# Finding the strain along [100] under uniaxial stress at which AlGaO3 (Cm) reaches a target band gap

At which strain along [100] under uniaxial stress does the band gap of AlGaO3 (Cm) come to 2.874 eV, within 0.006 eV? This was determined from PBE calculations in CP2K 2026.2. Within this study, runs can be made at 0, +1.5, +3 and +4.5 % and at no other setting.

Starting from 0 %, we obtain 2.946 eV. +3 % was tried next, because the first run, made at the end of the range of settings, gave a value that was too high and left candidates on one side only. It gave 2.870 eV. Since this result is within the tolerance, no further runs were needed. In total, the search took two runs.